### Thickness of a film with (001) faces as a means of setting the minimum direct gap of Mg2ZnO3 (Immm)

The question addressed here is what thickness of a film with (001) faces gives Mg2ZnO3 (Immm) a minimum direct gap of 2.73 eV, within 0.04 eV. It is answered by a sequence of HSE06 calculations in VASP 6.6.1. The crystal structures had been relaxed with PBE before these calculations were performed. Calculations are available only at the following settings: 4.5, 9.1, 13.6 and 18.1 Å.

The initial setting is 4.5 Å, and the corresponding result is 1.74 eV.
At the extreme setting used first, the value was too low. This leaves only the settings on one side to be tried. The run at 13.6 Å gives 2.85 eV.
Since the target falls between the values obtained at 4.5 Å and 13.6 Å, an intermediate setting, 9.1 Å, is tried next. The result is 2.76 eV.
With this result inside the tolerance, the search is complete after three runs.